## Finding the pressure that sets the lattice parameter c of TiTaN2 (P-6m2)

Which pressure brings the lattice parameter c of TiTaN2 (P-6m2) to 5.241 Å? We accept results within 0.002 Å. Each run is done with VASP at the LDA level. Runs are only possible at 0, 2, 4 and 8 GPa.

At 0 GPa, the first calculation gives 5.278 Å. The last result is too high. The relevant physics is that pressure usually shortens the lattice parameters. 2 GPa lies on the side this suggests. Its result is 5.268 Å.

From a linear estimate, the target lies at about 7.4 GPa. We pick 8 GPa, the nearest available setting, and get 5.240 Å. The result falls within the tolerance. The search is done, with three runs in total.